We want to find the pressure at which Sc2Ge2O7 (C2/m) has a change in volume per atom of −7.829 %, within 0.300 %. To find it, we use calculations with PBEsol, carried out in VASP. Calculations are available only at the following settings: 3, 6, 9 and 12 GPa.

We start at 3 GPa and obtain −1.981 %. Since the first run already sat at one end of the range of settings and its value was too high, the remaining candidates all lie on one side of it. Of these, 9 GPa comes next, and it gives −5.749 %.

A linear estimate from the last two runs puts the target at about 12.3 GPa. The nearest setting we can use is 12 GPa, and it gives −7.635 %. This lies close enough to the target, and we stop here.